Selecting from crystals of space group P6/mmm by density of states near the Fermi level

There are 8 candidates, all of them crystals of space group P6/mmm. We want one with a density of states near the Fermi level of 0.80 states/eV per atom, accurate to 0.02 states/eV per atom. The calculations use LDA, run in VASP. Earlier calculations provide one number per candidate, the mean nearest-neighbour distance. The table shows them.

```
candidate	mean nearest-neighbour distance (Å)
TaC2	2.01
BaSb2	3.20
SrPd5	2.72
In2Ni3Au	2.55
CaPd5	2.68
MgTiB4	1.96
BaPd5	2.74
ThCu2H2	2.00
```

Earlier results for crystals of space group P6/mmm show a trend. Those with a larger mean nearest-neighbour distance mostly have a higher density of states near the Fermi level. We use this to guide the choice.

Step 1: calculate SrPd5. The result is 0.86 states/eV per atom.

This is too high. So we choose a crystal with a smaller mean nearest-neighbour distance: In2Ni3Au, with 2.55 Å. It gives 0.76 states/eV per atom.

The linear estimate gives a mean nearest-neighbour distance of 2.62 Å. The best match left is CaPd5, at 2.68 Å. The calculation gives 0.83 states/eV per atom.

Consider the range that the search rule and the earlier results allow. The wanted mean nearest-neighbour distance lies between 2.55 Å and 2.68 Å. We check the untried candidates against this range. None of them falls inside it. The best result remains 0.83 states/eV per atom, obtained for CaPd5.